Finding the biaxial strain in the (11-20) plane that sets the volume per atom of Ga2SbP (R3m)

For Ga2SbP (R3m), the biaxial strain in the (11-20) plane is changed until the volume per atom is 24.0 Å³, within 0.1 Å³. All runs are done with PBE in VASP. Only the values -3.6, -2.4, -1.2 and 0 % can be sampled in the calculations.

The starting point is -2.4 %. It gives 24.4 Å³. The value so far is too high. We know that stretching a crystal usually gives it more volume. The next run therefore used -3.6 %. It gave 24.1 Å³. The result is within the tolerance, so the search stops. In total we made two runs.